Using LDA in SIESTA, we look for the biaxial strain in the (010) plane that brings the band gap of ZrHf2TiO8 (Cmmm) to 2.59 eV, within 0.01 eV. Before these calculations, all structures had been relaxed using PBEsol. The set of possible runs is fixed: -2.4, -1.2, 0, +1.2 and +2.4 %.

Starting at 0 %, the result is 2.48 eV. That is too low, and a single run does not show which way to go, so a second run is made at +1.2 %. It gives 2.43 eV.

On a straight line through the two most recent points, the target would be met at about -2.6 %. The closest available setting, -2.4 %, gives 2.59 eV. That is within the tolerance, and the search is complete.